For PtSi (Pnma), we want to find the thickness of a film with (100) faces at which the mean nearest-neighbour distance comes to 2.399 Å, within 0.001 Å. We answer this with calculations using PBEsol in VASP. The settings available to us are limited to 8.4, 11.2, 14 and 16.8 Å, so the search has to stay within these values.

We begin at 14 Å. This first run gives 2.395 Å. So far the value is too low. To learn which way to move, we need a second point, and we take it at 16.8 Å. The result is 2.399 Å. This is within the tolerance, so we stop. In total the search needed two runs.